Young's modulus among crystals of space group P-3m1

Among 11 crystals of space group P-3m1, a crystal with a Young's modulus within 10.0 GPa of 262.3 GPa is sought. Each candidate is calculated in turn with LDA, using GPAW.

The following table gives each candidate with its volume per atom, taken from earlier calculations.

| candidate | volume per atom (Å³) |
|---|---|
| Sc3Ag2Ir | 17.52 |
| TaNbC2 | 11.31 |
| BaMg2As2 | 25.69 |
| Mg2SnS3 | 19.06 |
| Cd2SnS3 | 20.27 |
| TaMoC2 | 10.64 |
| LiMg2Ag3 | 16.19 |
| Y2InN3 | 13.27 |
| BaMg2Bi2 | 32.31 |
| Be2CuAs2 | 13.74 |
| BaMg2Sb2 | 30.56 |

For crystals of space group P-3m1, earlier results indicate that the Young's modulus is mostly lower where the volume per atom is larger. The choice of candidates follows this.

Starting with TaNbC2, the result is 439.4 GPa. This is too high, so a crystal with a larger volume per atom is next: Mg2SnS3, with a volume per atom of 19.06 Å³. It gives 106.8 GPa. From a straight line through the two latest results, the target corresponds to a volume per atom of roughly 15.44 Å³. Among the remaining crystals, LiMg2Ag3 (16.19 Å³) is closest. Its result is 68.8 GPa. The result for LiMg2Ag3 moved away from the target, against the rule of thumb, so the volume per atom is not all that counts. The search continues. Being below the target, this calls for a smaller volume per atom. Y2InN3, at 13.27 Å³, gives 258.7 GPa. The crystal matches the target value 262.3 GPa within the tolerance, which ends the search.